Among 9 crystals of space group Fmm2, one with a minimum direct gap of 3.4 eV, within 0.1 eV, is sought. Calculations with vdW-DF-cx in SIESTA are run one candidate at a time. The table below shows the volume per atom for each candidate. The values come from earlier calculations.

<table>
<tr><th>candidate</th><th>volume per atom (Å³)</th></tr>
<tr><td>Rb2Hf2Au2PN3</td><td>24.8</td></tr>
<tr><td>In2B3N5</td><td>11.3</td></tr>
<tr><td>Rb2Ti2Au2PN3</td><td>23.6</td></tr>
<tr><td>InB2N3</td><td>10.8</td></tr>
<tr><td>ScB2N3</td><td>9.7</td></tr>
<tr><td>AlB2N3</td><td>9.8</td></tr>
<tr><td>BN</td><td>8.7</td></tr>
<tr><td>Rb2Zr2Au2PN3</td><td>25.0</td></tr>
<tr><td>MgZnO2</td><td>12.2</td></tr>
</table>

We choose candidates using a trend in earlier results for crystals of space group Fmm2. In these, the minimum direct gap is mostly smaller when the volume per atom is larger.

BN is the first candidate. It gives 4.4 eV.

Too high. A crystal with a larger volume per atom is next. MgZnO2 has 12.2 Å³ and gives 1.9 eV.

Joining the last two results by a straight line points to a volume per atom near 10.1 Å³. AlB2N3 is nearest among those left, with 9.8 Å³, and gives 3.4 eV.

The value fits the target within the tolerance. The search ends after three runs.